This memo tracks a search over 12 films with (11-20) faces. Target electron affinity: 3.323 eV, within 0.100 eV. Runs use LDA in Quantum ESPRESSO, one crystal at a time. Before these calculations, the structures were relaxed with r2SCAN. Band gap for each candidate, known from earlier calculations:

```
candidate,crystal structure,film,band gap (eV)
CsClO3(11-20),R3m,6.3 Å,5.3
Cs2O(11-20),R-3m,8.2 Å,0.7
InAlN2(11-20),R3m,9.9 Å,0.9
GaHgSbTe(11-20),R3m,6.6 Å,0.3
Mg3Se2S(11-20),P3m1,4.1 Å,2.7
HgCdTe2(11-20),P3m1,9.2 Å,1.0
GeSnTeSe(11-20),R3m,10.5 Å,0.5
Zn2BeS3(11-20),P3m1,3.7 Å,3.3
CdHgS2(11-20),R3m,8.3 Å,1.0
Si6GeC(11-20),R3m,3.7 Å,0.6
ZnCdO2(11-20),R3m,6.9 Å,0.8
SiSn(11-20),wurtzite,"8.5 Å, H-capped",1.4
```

Guide for the choice: among films with (11-20) faces, a larger band gap has mostly come with a smaller electron affinity in earlier results.

We start with GeSnTeSe(11-20). Result: 4.396 eV. Too high, so we look for a larger band gap. SiSn(11-20) has 1.4 eV. It gives 3.485 eV. Above target. Next candidate: Mg3Se2S(11-20), whose band gap is larger at 2.7 eV. Result: 3.595 eV. Mg3Se2S(11-20) went the wrong way. So the band gap is not all that counts. We go on. A result above the target was obtained, so Zn2BeS3(11-20) was selected, having a larger band gap of 3.3 eV. The calculation gave 3.320 eV. That matches the target of 3.323 eV. This is the crystal sought.